Which of 13 crystals of space group P-4m2 has an elastic constant C12 of 49.43 GPa, within 1.00 GPa? The candidates are calculated one by one with PBE in VASP. The mean nearest-neighbour distance of each candidate is known from earlier calculations and is listed below.

```
candidate  mean nearest-neighbour distance (Å)
NbGe2Sn                                   2.59
Mg2SeS                                    2.51
Cu2SeO                                    2.10
Li2MnCoP2                                 2.35
Al2GaInN4                                 1.96
GaInP2                                    2.45
GaInAs2                                   2.55
GaInN2                                    2.04
Hg2PbP2                                   2.85
Si7Sn                                     2.41
Al2GaInP4                                 2.41
Cu3Ag3N2                                  2.01
GaAlP2                                    2.38
```

For crystals of space group P-4m2, earlier results indicate that the elastic constant C12 is mostly lower where the mean nearest-neighbour distance is larger. The choice of the next candidate follows this.

The first crystal calculated is Si7Sn, with the result 26.52 GPa.

The result lies below the target. Moving to a smaller mean nearest-neighbour distance, the next candidate is Al2GaInN4, at 1.96 Å, and it gives 48.55 GPa.

This identifies the crystal sought, after two runs.